### Which biaxial strain in the (0001) plane brings the mean nearest-neighbour distance of LaAl2BiO6 (R32) to a set value

Using PBEsol in the unnamed code, we calculate the mean nearest-neighbour distance of LaAl2BiO6 (R32) at several values of the biaxial strain in the (0001) plane until it reaches 2.0185 Å, within 0.0020 Å. Here the available settings are -1, 0, +1 and +2 %, and results exist for no others.

At 0 %, the first run gives a value of 2.0072 Å. We know that stretching a crystal usually moves its atoms apart. With the value so far too low, this tells us to continue with +2 %, and that run yields 2.0301 Å. Taking the last two runs as points on a straight line puts the target at roughly +1.0 %. Running at +1 %, as near to that as the settings allow, gives 2.0184 Å. This is within the tolerance, so the search ends here after three runs.

The table below lists every run described above, in the order in which it was carried out.

| strain (%) | mean nearest-neighbour distance (Å) |
|---|---|
| 0 | 2.0072 |
| 2 | 2.0301 |
| 1 | 2.0184 |